Out of 12 crystals that contain magnesium we seek one whose electron mean free path at 300 K is 15.29 nm to within 0.50 nm, computing the electron mean free path at 300 K for one candidate at a time with PBEsol in the unnamed plane-wave code. For each candidate, the table lists the Drude plasma energy obtained in earlier calculations.

| candidate | Drude plasma energy (eV) |
|---|---|
| Mg2Ni3P (R-3m) | 4.95 |
| MgAg3 (Cu3Au type) | 8.65 |
| MgScZn2 (Heusler) | 5.52 |
| Y3MgO (Pm-3m) | 3.41 |
| LaMg (CsCl type) | 3.83 |
| MgPt2W (P4/mmm) | 5.97 |
| LaMg2 (cubic Laves) | 3.51 |
| LiMg (P4/mmm) | 7.02 |
| LiMg (CsCl type) | 7.03 |
| MgZnSn (half-Heusler) | 4.88 |
| MgPd3 (I4/mmm) | 3.66 |
| MgTaPt2 (P4/mmm) | 5.77 |

For crystals that contain magnesium, earlier results suggest that the Drude plasma energy and the electron mean free path at 300 K mostly rise together. Candidates with a higher Drude plasma energy are therefore expected to have a longer electron mean free path at 300 K. Mg2Ni3P is calculated first, and its electron mean free path at 300 K is 7.54 nm. Since the value is too low, the next crystal should have a higher Drude plasma energy. The choice is LiMg (P4/mmm), at 7.02 eV, and it yields 15.59 nm. The result for LiMg (P4/mmm), 15.59 nm, meets the target, and the search ends there after two runs.